We're looking among 10 crystals of space group F222 for one with a longitudinal speed of sound of 5.813 km/s, to within 0.100 km/s. We work through them one by one, using PET-OMAD-S in UPET.

The table below gives the mean atomic mass for all candidates, known in advance.

```
candidate,mean atomic mass (u)
ScTaAl2As2,71.6
TiVSi2Ge2,50.0
HfTiSi4,56.4
CdHgAs4,102.1
TiNbSi2Ge2,57.0
TiNbGe4,71.9
ScTaIn2As2,100.9
HfTaSi4,78.6
TiTaSi2Ge2,71.7
ScTaCd2As2,100.1
```

So to pick the next candidate, we lean on what earlier results show for crystals of space group F222: those with a higher mean atomic mass mostly have a lower longitudinal speed of sound.

We start with TiTaSi2Ge2, and its longitudinal speed of sound comes out at 6.035 km/s. Too high. Next is TiNbGe4, whose mean atomic mass is higher at 71.9 u, and it gives 5.811 km/s. This crystal fits, and the search ends after two runs.